### Finding a crystal with a chosen electron affinity among films with (111) faces

We look for a crystal with an electron affinity of 4.34 eV, give or take 0.10 eV, among 10 films with (111) faces. The calculations use HSE06 in VASP and are done for one candidate at a time. The atomic positions and cell shapes come from an earlier relaxation with PBE.

Earlier calculations give the band gap of each candidate, listed in the table below.

| candidate | crystal structure | film | band gap (eV) |
|---|---|---|---|
| Cu2O(111) | Pn-3m | 9.9 Å | 1.8 |
| MgTe2(111) | Pa-3 | 12.3 Å | 1.4 |
| Sr3Cl2F4(111) | – | 10 Å, Cl at the surface | 6.8 |
| BaF2(111) | fluorite | 10.9 Å | 7.8 |
| Sr3H4Br2(111) | – | 10 Å, Br at the surface | 3.0 |
| SrF2(111) | – | 10 Å, F at the surface | 8.1 |
| Sr3H2F4(111) | – | 10 Å, H at the surface | 5.4 |
| Rb2SnBr6(111) | Fm-3m | 12.7 Å | 2.5 |
| Ag2O(111) | Pn-3m | 8.3 Å | 1.5 |
| SrH2(111) | – | 10 Å, H at the surface | 2.6 |

Earlier calculations on films with (111) faces show that the electron affinity mostly decreases as the band gap increases. This rule, which we apply only to films with (111) faces, guides the choice. Our first choice is SrH2(111), which gives 2.17 eV. This is too low, so we turn to a crystal with a smaller band gap: Ag2O(111), with 1.5 eV. It gives 4.35 eV. The result fits the target of 4.34 eV, so this is the crystal we wanted. In all, the search took two runs.